Which of 12 crystals of space group Pmma has a Debye temperature of 256 K, within 10 K? The Debye temperature was calculated for one candidate at a time with PET-MAD-S 1.6 in UPET 0.3.1.

The mean atomic mass is available for all candidates and is tabulated here.

| candidate | mean atomic mass (u) |
|---|---|
| IrMoO5 | 52.6 |
| ZrTaV4 | 79.3 |
| HfWO5 | 63.2 |
| Na2Mg2SbAs | 48.5 |
| NbWPC | 79.9 |
| Pt2SiGe | 122.7 |
| VWB4 | 46.3 |
| Cu3AuSn4 | 107.8 |
| SiGe | 50.4 |
| NbWAsC | 90.9 |
| MgHfZn4 | 77.4 |
| GeSn | 95.7 |

The selection is guided by earlier results for crystals of space group Pmma: in these, a higher mean atomic mass mostly goes with a lower Debye temperature.

1. The first candidate is SiGe, whose Debye temperature comes out as 417 K.
2. As the result exceeds the target, the search moves to a higher mean atomic mass. The next candidate, NbWPC (79.9 u), yields 400 K.
3. To lower the result, a candidate with a higher mean atomic mass is needed. Cu3AuSn4, at 107.8 u, gives 216 K.
4. The last two results define a straight line. It reaches the target at a mean atomic mass of about 101.7 u. Among those left, GeSn is closest, at 95.7 u, and gives 232 K.
5. To raise the result, a candidate with a lower mean atomic mass is needed. NbWAsC, at 90.9 u, gives 373 K.

The search ends here without a match. Going by the results so far and the rule that guided the search, the wanted crystal should have a mean atomic mass between 90.9 u and 95.7 u, but none of the untried candidates falls in that range. The closest result was that of GeSn, at 232 K.